## Selecting a crystal from films that contain beryllium by its band gap

The aim of this numerical experiment is to find, among 13 films that contain beryllium, one whose band gap is 2.4 eV within 0.1 eV. The band gap is calculated with PBE in VASP 6.6.1, one candidate at a time. Values of the mean nearest-neighbour distance from earlier calculations are available for all candidates and are listed below.

| candidate | crystal structure | film | mean nearest-neighbour distance (Å) |
|---|---|---|---|
| ZnBe3O4(010) | – | 10 Å, O at the surface | 1.628 |
| CaTiBePb2(100) | P4/nmm | 4.5 Å | 2.723 |
| BeAl2Ni3(010) | Cmmm | 6.0 Å | 2.344 |
| LiBeAs(100) | P4/nmm | 7.5 Å | 2.352 |
| CaBe2CS(11-20) | P3m1 | 6.9 Å | 1.916 |
| MgBe3O4(010) | Cm | 7.1 Å | 1.636 |
| Be3Se2O(11-20) | – | 11 Å, O at the surface | 1.946 |
| Li3Zn2Be5As5(100) | – | 9 Å, Zn at the surface | 2.409 |
| ZnBeSe2(11-20) | P3m1 | 5.8 Å | 2.251 |
| BeAlNi3Si(010) | – | 12 Å, Si at the surface | 2.335 |
| BeFeNi2(110) | P4/mmm | 5.4 Å | 2.290 |
| Zn2BeHg2Te5(11-20) | R3m | 8.8 Å | 2.628 |
| MgBeO2(11-20) | P3m1 | 9.1 Å | 1.681 |

Earlier results for films that contain beryllium show that those with a larger mean nearest-neighbour distance mostly have a smaller band gap, and this guides the choice of the next candidate.

For MgBe3O4(010), with which the search opens, the result is 3.9 eV.

This is too high, so the next candidate should have a larger mean nearest-neighbour distance. We choose Be3Se2O(11-20), whose mean nearest-neighbour distance is 1.946 Å, and obtain 3.2 eV.

From the last two results on a straight line, the target lies at about 2.300 Å in mean nearest-neighbour distance. The run on BeFeNi2(110) (2.290 Å) gives 0.0 eV.

Because the last result is too low, we move to ZnBeSe2(11-20), whose mean nearest-neighbour distance of 2.251 Å is smaller. The calculation yields 2.4 eV.

This lies within the tolerance around the target of 2.4 eV, so this crystal is the one sought, found after four runs.